### Selection among crystals with the cubic perovskite structure by minimum direct gap

This search looks for a crystal with a minimum direct gap of 3.265 eV, within 0.100 eV, among 11 crystals with the cubic perovskite structure. Each candidate is calculated separately with HSEsol as implemented in the unnamed code. The calculations used structures previously relaxed with PBE. The following table lists the mean atomic mass, already known, for each candidate.

\begin{tabular}{lr}
\hline
candidate & mean atomic mass (u) \\
\hline
PbZrO3 & 69.3 \\
CaTiO3 & 27.2 \\
NaNbO3 & 32.8 \\
CsPbBr3 & 116.0 \\
PbTiO3 & 60.6 \\
LaAlO3 & 42.8 \\
BaSnO3 & 60.8 \\
BaTiO3 & 46.6 \\
HfPbO3 & 86.7 \\
YAlO3 & 32.8 \\
SnPbO3 & 74.8 \\
\hline
\end{tabular}

Earlier results show that for crystals with the cubic perovskite structure the minimum direct gap is mostly smaller when the mean atomic mass is higher. The choice of candidates follows this trend.

For the first candidate, NaNbO3, the minimum direct gap comes out as 3.667 eV. The result is too high. The next candidate therefore has a higher mean atomic mass: BaTiO3, at 46.6 u, which gives 3.208 eV. This meets the target within the tolerance, and the crystal sought is thus identified.